Using VASP at the PBEsol level, we searched for the biaxial strain in the (10-10) plane giving BaO (NiAs type) a mean nearest-neighbour distance of 2.6907 Å, within 0.0030 Å. The settings open to us are limited to -3, -2, -1 and 0 %.

The run at 0 % comes out at 2.7108 Å. Because stretching a crystal usually moves its atoms apart, a result that is too high calls for a move towards -2 %. That run gives 2.6734 Å. The last two points, joined by a straight line, meet the target at about -1.1 %. We used -1 %, the nearest setting, which gives 2.6918 Å. Close enough to 2.6907 Å, so the search is complete.